**Finding the share of Ba replaced by Sr that gives Ba2ScNbO6 (P4/mmm) a chosen lattice parameter a**

Our question is at what share of Ba replaced by Sr the lattice parameter a of Ba2ScNbO6 (P4/mmm) reaches 4.08 Å, allowing a tolerance of 0.01 Å. To answer it, we run calculations with MACE-MPA-0 in MACE. Only 0, 25, 50, 75 and 100 % are available as settings for the runs, and any answer must be chosen from among them.

We begin with a first run at 50 %, which gives 4.13 Å.

So far the result is too high. With only one point we do not know which way the setting should move, so a second run at 100 % follows, giving 4.09 Å.

The result lies within the tolerance, which means the search is finished. Reaching 4.08 Å took two runs.